## Screening crystals of space group R3m that contain selenium for a target formation energy

This search goes through 16 crystals of space group R3m that contain selenium to find one with a formation energy of −0.454 eV/atom within 0.040 eV/atom. The calculations use PET-OMAD-S in UPET 0.3.1, one crystal at a time. The following table lists the mean nearest-neighbour distance of each candidate, taken from earlier calculations.

| candidate | mean nearest-neighbour distance (Å) |
|---|---|
| InSbSe3 | 2.77 |
| Mg4Te2SeS | 2.59 |
| Sc4TeSeC2 | 2.26 |
| Zn2Cd2Te3Se | 2.61 |
| Zn3Cd3SnSe7 | 2.53 |
| Hg5Te2Se3 | 2.68 |
| ZrAgTeSe | 2.80 |
| Zn5Te2Se3 | 2.48 |
| Cd4SnTe4Se | 2.96 |
| Cd4Hg4Te3Se4S | 2.64 |
| LiAsSe2 | 2.71 |
| Cd5Te2Se3 | 2.67 |
| Hg4Te3Se | 2.76 |
| Ge5Te4Se | 2.69 |
| GePbSeS | 2.78 |
| Mg3BeSeS3 | 2.33 |

Among crystals of space group R3m that contain selenium, a larger mean nearest-neighbour distance has mostly gone together with a higher formation energy in earlier results. The search uses this as a guide.

For Hg5Te2Se3, the first crystal calculated, the result is −0.161 eV/atom. To bring the value down, we go to a smaller mean nearest-neighbour distance. The candidate Zn5Te2Se3, at 2.48 Å, gives −0.539 eV/atom. A straight line through the last two results places the target at a mean nearest-neighbour distance of about 2.52 Å. The closest remaining candidate is Zn3Cd3SnSe7 (2.53 Å), which gives −0.522 eV/atom. To bring the value up, we go to a larger mean nearest-neighbour distance. The candidate Mg4Te2SeS, at 2.59 Å, gives −1.030 eV/atom. Against expectation, the result for Mg4Te2SeS is further off. The mean nearest-neighbour distance is only a rough guide, and the search proceeds. Since the value is too low, the next candidate is Cd5Te2Se3, with a larger mean nearest-neighbour distance of 2.67 Å. Its result is −0.474 eV/atom. This crystal therefore meets the requirement, which completes the search.